At which share of La replaced by Ca does the mean nearest-neighbour distance of La2Sn (P6_3/mmc) reach 3.3376 Å, within 0.0010 Å? We answer this with r2SCAN calculations in the unnamed plane-wave code. Only the settings 0, 25, 50, 75 and 100 % are available for runs.

The first run, at 50 %, gives 3.3106 Å.

We are too low, and a single run says nothing about the direction. So we also run at 0 %, which gives 3.3400 Å.

The runs at 0 % and 50 % lie on either side of the target, so we go to 25 % between them and get 3.3341 Å.

No setting hits the target. The neighbours 0 % and 25 % give results on either side of 3.3376 Å, but neither is within the tolerance. The closer one is 0 %, with 3.3400 Å. A straight line between the two reaches 3.3376 Å at about 10 %.